Using PBE in VASP, we searched for the strain along [100] under uniaxial stress at which the density of Sc2GaN3 (C2/m) came to 5.13 g/cm³, within 0.01 g/cm³. Runs were possible only at the settings -3, -2, -1 and 0 %, so the calculations were limited to these values.

A first run was made at 0 %. It gave 5.08 g/cm³. At this point the value was too low. From physics, stretching a crystal usually lowers its density. Following this, −2 % was run next and gave 5.13 g/cm³. The result was within the tolerance, and the search ended here after two runs.